In2Se3 (P6_1): adjusting biaxial strain in the (11-20) plane to reach a required density

We seek the biaxial strain in the (11-20) plane for which the calculated density of In2Se3 (P6_1) equals 5.49 g/cm³ within 0.01 g/cm³. All runs use PBEsol in VASP. The setting can take only the values -2.25, -1.5, -0.75 and 0 %, and each run uses one of these.

We begin at 0 %, which yields 5.40 g/cm³.

So far the value is too low. It is known that stretching a crystal usually lowers its density. The search therefore moves to -0.75 %, with the result 5.44 g/cm³.

The last two results, joined by a straight line, meet the target at about -1.69 %. At -1.5 %, the available setting closest to this, the result is 5.49 g/cm³.

This meets the target of 5.49 g/cm³ within the tolerance. The search is complete.